We want the biaxial strain in the (001) plane at which ZnO (rock salt) has an electronic permittivity of 5.567. A deviation of up to 0.005 is acceptable. The calculations use PBE in Quantum ESPRESSO. Runs are possible only at the settings 0, +1.5, +3 and +4.5 %.

Step 1: run at 0 %. The value is 5.492. A first result below the target at the outermost setting leaves only one direction open. The search therefore turns to +3 % and finds 5.569. That completes the search. The answer is +3 %, with a value of 5.569, after two runs. If we interpolate between the runs, the exact value 5.567 lies at roughly +2.92 %.